### Search for a given formation energy in crystals that contain lithium

The search covers 15 crystals that contain lithium for a formation energy of -0.523 eV/atom, within 0.050 eV/atom. Each candidate is run separately with PBEsol in VASP 6.6.1. From earlier calculations, the candidates have the following mean nearest-neighbour distances:

| candidate | structure | mean nearest-neighbour distance (Å) |
|---|---|---|
| SrLiAlIn2P4 | P-42m | 2.51 |
| LiVNCl | P-6m2 | 2.18 |
| Li4SnO4 | I4/m | 1.95 |
| LiOsO3 | R3c | 1.93 |
| Li2HgBi | F-43m | 3.06 |
| Li2CuAuO2 | Fmmm | 1.91 |
| Li2IrO3 | C2/m | 1.87 |
| LiGa2Au | Heusler | 2.72 |
| Li2MnN2 | P-3m1 | 1.94 |
| Li8Ga2Au4AsP | Pm | 2.60 |
| LiMgAs | half-Heusler | 2.66 |
| CaLiGaAs2 | P3m1 | 2.56 |
| Li4H8Br3ClO4 | Pm | 1.45 |
| Li2MgPb | P6_3/mmc | 2.83 |
| CsLi2CuO2 | I4/mmm | 2.13 |

Among crystals that contain lithium, those whose mean nearest-neighbour distance is larger have mostly shown a higher formation energy in earlier results. The search uses this as a guide. Starting with LiOsO3, the calculated formation energy is -1.407 eV/atom. Since the result falls short of the target, the next candidate is chosen with a larger mean nearest-neighbour distance. This is Li2MgPb, with a mean nearest-neighbour distance of 2.83 Å, and its calculation yields -0.252 eV/atom. A straight line through the two latest results reaches the target at a mean nearest-neighbour distance of about 2.62 Å. Next is Li8Ga2Au4AsP, the closest left at 2.60 Å, giving -0.541 eV/atom. This crystal fits the target, so the search stops here.